To find the biaxial strain in the (0001) plane that gives ZnBeSe2 (R3m) a volume per atom of 19.88 Å³ within 0.02 Å³, I ran PET-OMAD-S calculations in UPET 0.3.1. The setup allows runs at 0, +0.5, +1 and +1.5 % and at no other settings.

Starting at 0 % gives 19.60 Å³.
The value so far is too low. Since stretching a crystal usually gives it more volume, the next run was +0.5 %, which gave 19.75 Å³.
The last two runs give a linear estimate of about +0.93 %. The next run is at +1 %, the nearest setting, and gives 19.89 Å³.
This meets the target of 19.88 Å³ within the tolerance, and the search stops after three runs.